Question: which of 9 rubidium-doped crystals has a change in volume per atom of 1.891 %, within 0.100 %? The change in volume per atom is calculated with PBEsol in GPAW 26.7.0, one candidate at a time. Distance to the site's neighbours for each candidate, from earlier calculations:

```
candidate  crystal structure                      defect  mean distance to neighbours (Å)
CsSi                I4_1/acd  Rb-doped, cell of 32 atoms                           3.7839
K4HgP2                  R-3m  Rb-doped, cell of 28 atoms                           3.6480
CsH                rock salt  Rb-doped, cell of 54 atoms                           3.0299
KMgH3       cubic perovskite  Rb-doped, cell of 40 atoms                           2.8406
K2NaCl3                P-3m1  Rb-doped, cell of 24 atoms                           3.1566
K2PtH4                I4/mmm  Rb-doped, cell of 28 atoms                           2.8873
BaCu2S2               I4/mmm  Rb-doped, cell of 25 atoms                           3.2715
KHF2                  I4/mcm  Rb-doped, cell of 32 atoms                           2.8244
BaAl4                 I4/mmm  Rb-doped, cell of 25 atoms                           3.5433
```

For rubidium-doped crystals, earlier results indicate that the change in volume per atom is mostly smaller where the distance to the site's neighbours is larger. The search uses this to decide which candidate to try. Run 1 is Rb-doped CsSi. Its change in volume per atom comes out as −0.528 %. The result is below the target. Rb-doped KMgH3 has a smaller distance to the site's neighbours (2.8406 Å) and is tried next. It gives 0.971 %. Below the target. A smaller distance to the site's neighbours is needed, so Rb-doped KHF2 comes next, with 2.8244 Å. Its result is 1.977 %. This is the one that was looked for, with the target of 1.891 % met.